# Setting the density of LaYGa2O6 (P4/mmm) through the pressure

The pressure is sought at which the density of LaYGa2O6 (P4/mmm) reaches 6.962 g/cm³, within 0.010 g/cm³. This is answered by calculations with PBEsol in the unnamed plane-wave code. The runs are limited to 0, 2, 4 and 6 GPa.

The first run is made at 6 GPa. It gives 7.063 g/cm³.

2 GPa is chosen next. The reason is that the current value is too high and pressure raises the density. The run at 2 GPa gives 6.933 g/cm³.

The target lies between the results at 2 GPa and 6 GPa. So 4 GPa is tried next, between them. It gives 6.999 g/cm³.

The target of 6.962 g/cm³ is bracketed by 2 GPa and 4 GPa. These settings are neighbours, so nothing lies between them. Neither result is within the tolerance. 2 GPa gives the closest value, 6.933 g/cm³. The estimate from a straight line between the two is about 2.9 GPa.

The following table shows all runs described so far. Earlier runs are placed first.

```
pressure (GPa),density (g/cm³)
6,7.063
2,6.933
4,6.999
```